### Setting the band gap of CsPbBr3 (cubic perovskite) through the share of Pb replaced by Sn

At which share of Pb replaced by Sn does the band gap of CsPbBr3 (cubic perovskite) reach 0.98 eV, within 0.07 eV? Answered by r2SCAN calculations in VASP 6.6.1. Runs are possible only at 0, 25, 50, 75 and 100 %.

Beginning at 100 %: 0.65 eV. Too low at the first run, which used the outermost setting. The next run therefore uses 75 % and gives 0.95 eV. That meets the target of 0.98 eV within tolerance after two runs. Search complete.